Sought is the crystal among 12 crystals of three elements with a bulk modulus of 54 GPa, within 3 GPa. The bulk modulus is calculated one candidate at a time with revPBE+D3(BJ) in CP2K. The table below lists the formation energy of every candidate, as obtained in earlier calculations.

```
candidate	structure	formation energy (eV/atom)
RbPbBr3	cubic perovskite	-1.479
TlPbBr3	cubic perovskite	-1.083
In2SbP	R3m	-0.043
AgTeSe2	I4/mmm	-0.025
Al3As2P	P3m1	-0.437
AgTe2Se	I4/mmm	-0.023
Al2AsP	R3m	-0.453
CuAuSb2	P-3m1	0.035
KPbBr3	cubic perovskite	-1.422
Cd4Te3Se	P-43m	-0.343
Cd5TeSe4	I-4m2	-0.457
CsPbBr3	cubic perovskite	-1.540
```

In choosing among the candidates, use is made of the observation that, for crystals of three elements, a higher formation energy mostly goes with a higher bulk modulus.

A bulk modulus of 76 GPa is obtained for AgTeSe2, the first candidate. The result is too high. Cd5TeSe4, whose formation energy is lower at −0.457 eV/atom, follows and gives 48 GPa. A straight line through the last two points meets the target at a formation energy of about −0.364 eV/atom. The nearest remaining crystal is Cd4Te3Se (−0.343 eV/atom), which gives 45 GPa. Contrary to the rule of thumb, Cd4Te3Se lies further from the target, which shows that the formation energy alone does not decide. The search goes on. Since the value is too low, In2SbP is calculated next for its higher formation energy of −0.043 eV/atom. The result is 52 GPa. The crystal sought is thus identified after four runs.